The pressure at which the volume per atom of TaWMo2Si8 (Cmm2) reaches 13.44 Å³, within 0.02 Å³, is sought by calculations with PBE+rVV10L in VASP. Calculations are available for 0, 1.5, 3 and 6 GPa only.

A first run at 0 GPa gives 13.81 Å³. So far the value is too high. 3 GPa is tried next, since pressure lowers the volume per atom. It gives 13.62 Å³. A straight line through the last two runs reaches the target at about 5.8 GPa. The nearest available setting, 6 GPa, gives 13.44 Å³. The target of 13.44 Å³ is met within the tolerance, and the search is stopped.

The runs are summarised in the following table, in the order in which they were carried out.

```
pressure (GPa),volume per atom (Å³)
0,13.81
3,13.62
6,13.44
```